This entry records a search for the biaxial strain in the (0001) plane at which AlGa2N3 (P3m1) has a volume per atom of 11.009 Å³, to within 0.020 Å³. All runs use PBEsol in VASP. Only the settings -1.5, -0.75, 0, +0.75 and +1.5 % were available for the calculations.

Starting at 0 %, the calculation yielded 11.063 Å³.
Since the value so far is too high and stretching a crystal usually gives it more volume, the search continued with -0.75 %. This run gave 10.939 Å³.
The target of 11.009 Å³ is bracketed by the results for -0.75 % and 0 %, which are neighbours among the available settings. Both miss the tolerance, so no setting is accepted. The result for 0 % is the closest, at 11.063 Å³. By linear interpolation the target would be reached at about -0.33 %.